Among 11 crystals that contain oxygen, we search for one whose transverse speed of sound equals 1.861 km/s to within 0.080 km/s. Each candidate is calculated in turn with MACE-MPA-0 in MACE. The known mean atomic mass of each candidate is shown below.

| candidate | structure | mean atomic mass (u) |
|---|---|---|
| GaInAu2O4 | C2/m | 80.31 |
| Zr3GeO8 | Cmmm | 39.52 |
| Be3CdO4 | I-42m | 25.43 |
| Ba2TaFeO6 | P4/mmm | 60.74 |
| SiGeSnO6 | P1 | 35.05 |
| Sr2AlO4 | I4/mmm | 38.03 |
| SiGe3N4O2 | P1 | 33.40 |
| TaNbH2O6 | C2/c | 37.19 |
| LuBi2ClO4 | P4/mmm | 86.55 |
| AlGaB2O6 | R32 | 21.43 |
| LuYAl2O6 | Imm2 | 41.38 |

Earlier results for crystals that contain oxygen show that those with a higher mean atomic mass mostly have a lower transverse speed of sound. This trend guides the choice among the candidates. The search starts with Zr3GeO8, whose transverse speed of sound is found to be 3.984 km/s. This is too high, so a crystal with a higher mean atomic mass is chosen next: LuBi2ClO4, with a mean atomic mass of 86.55 u. It gives 1.905 km/s. Since this result falls within the tolerance, this is the crystal that was sought, found after two runs.